For NaS (P6_3/mmc), I searched for the pressure that gives a minimum direct gap of 1.603 eV, within 0.006 eV. The runs used r2SCAN in Quantum ESPRESSO 7.5. The structures were not relaxed with the method used here. That step was done with PBE. I can only run it at 0, 2, 4 and 6 GPa.

Starting at 6 GPa, I got 1.674 eV. Since the first run already used a setting at the end of the range, there was nowhere to go but back. Its value had been too high. I moved to 2 GPa. That run gives 1.605 eV. That result meets the target within the tolerance. No further runs are needed.